**A search of films that contain barium for a chosen band gap**

This entry searches 10 films that contain barium for one whose band gap is 1.15 eV to within 0.08 eV. Candidates are calculated one after another with LDA, using SIESTA. Values of the mean nearest-neighbour distance from earlier calculations are available for all candidates and are shown below.

| candidate | crystal structure | film | mean nearest-neighbour distance (Å) |
|---|---|---|---|
| BaNiAgP2(100) | I-4m2 | 4.1 Å | 2.398 |
| BaCd2Sb2(10-11) | – | 7 Å, Ba at the surface | 2.913 |
| Ba2PCl(11-20) | R-3m | 11.4 Å | 3.065 |
| BaSrTe2(110) | – | 9 Å, Ba at the surface | 3.257 |
| Ba2Ca3Cl10(001) | – | 10 Å, Ba at the surface | 2.709 |
| BaRh2As2(101) | I4/mmm | 7.7 Å | 2.564 |
| K5Ba2Sb3(100) | I4/mmm | 11.6 Å | 3.408 |
| BaHfO2(11-20) | R3m | 7.3 Å | 2.113 |
| Ba2Ca3N10(100) | – | 9 Å, Ba at the surface | 1.624 |
| BaSi(001) | Cmcm | 22.5 Å | 2.868 |

The choice is guided by earlier results for films that contain barium, in which the mean nearest-neighbour distance and the band gap mostly rise together.

The search opens with BaRh2As2(101), for which the result is 0.00 eV. As the result is too low, the search moves to a larger mean nearest-neighbour distance and takes Ba2PCl(11-20) (3.065 Å), which comes out at 0.78 eV. Following a straight line through the last two results, the target should lie at a mean nearest-neighbour distance of about 3.303 Å. The nearest candidate still available is BaSrTe2(110), with 3.257 Å, and it gives 1.89 eV. After three runs, the closest result remains that of Ba2PCl(11-20), at 0.78 eV. The search rule and the values obtained so far indicate that the wanted crystal has a mean nearest-neighbour distance between 3.065 Å and 3.257 Å, and as no untried candidate lies in that range, the search ends without a match.